The aim is to find the biaxial strain in the (100) plane at which the volume per atom of Zr2Ti2NbN5 (Immm) reaches 11.4 Å³, within 0.1 Å³. Calculations with MACE-MPA-0 in MACE are used. Results can be obtained for -1.5, 0, +1.5 and +3 %, but not for intermediate or other settings.

At -1.5 %, the first run yields 10.9 Å³. The result so far is too low. The search continues on the side indicated by the fact that stretching a crystal usually gives it more volume, with +1.5 % giving 11.2 Å³. A straight line through the two latest results meets the target near +3.5 %, so +3 % is run next. It gives 11.4 Å³. This is within tolerance of the target, 11.4 Å³, and the search ends after three runs.